Using PBE+rVV10L in VASP, candidates from 11 crystals that contain titanium are calculated one after another until one has a minimum direct gap of 1.790 eV, within 0.100 eV. Structural relaxation used a different method, PBEsol.

The table gives the known mean atomic mass for every candidate.

```
candidate,structure,mean atomic mass (u)
Ti3GeO8,P-4m2,28.69
Ti2SiPbO6,P4/mmm,42.70
BaSrTi2O6,Fm-3m,41.67
Ca2TiGeN4,I-4,32.09
Ti2GaTlS6,Pmm2,56.22
ZrTiO4,Pmn2_1,33.85
BaCaTi2O6,Fm-3m,36.91
BaTi2PbO6,Fm-3m,53.63
MgTiBi2O6,R-3,58.61
Ti2SnPbO6,P4/mmm,51.76
MgTiO3,R-3,24.03
```

The choice is guided by earlier results for crystals that contain titanium: where the mean atomic mass is higher, the minimum direct gap is mostly smaller.

1. For Ca2TiGeN4, the first candidate, the result is 3.003 eV.
2. Too high. Next comes Ti2SiPbO6, with a higher mean atomic mass of 42.70 u, giving 1.554 eV.
3. On a straight line through the last two points, the target lies near a mean atomic mass of 40.97 u. BaSrTi2O6 (41.67 u) is nearest and yields 1.810 eV.

That matches the target of 1.790 eV, so this is the crystal sought. The search ends after three runs.